This search covers 14 crystals of space group F-43m. The goal is a Young's modulus of 143.2 GPa, within 7.0 GPa. Candidates are calculated one at a time with rigid-ion Morse in LAMMPS 22 Jul 2025. We start from known values. The table shows the mean nearest-neighbour distance of each candidate, taken from earlier calculations.

\begin{tabular}{lr}
\hline
candidate & mean nearest-neighbour distance (Å) \\
\hline
BaSrZrTiO6 & 2.164 \\
ZrSiO4 & 1.678 \\
MgSc4ZnO8 & 2.057 \\
TiGeO4 & 1.729 \\
MgZnAl4O8 & 1.915 \\
Zn4SiSnO8 & 1.841 \\
GeSnO4 & 1.751 \\
Ni4SiGeO8 & 1.792 \\
Mg4ZrSnO8 & 2.001 \\
Mg4TiSnO8 & 1.923 \\
ZnCr4CoO8 & 1.978 \\
CaMgCr4O8 & 2.030 \\
Mg4SiGeO8 & 1.798 \\
SnSiO4 & 1.662 \\
\hline
\end{tabular}

Among crystals of space group F-43m, a larger mean nearest-neighbour distance mostly goes with a higher Young's modulus. This is known from earlier results. It guides the choice of candidates.

1. We start with ZrSiO4. The result is 51.4 GPa.
2. The result is below the target. The next candidate should have a larger mean nearest-neighbour distance. We take Zn4SiSnO8, whose mean nearest-neighbour distance is 1.841 Å. It gives 139.5 GPa.

The value agrees with 143.2 GPa within the tolerance. So this crystal is the one we wanted.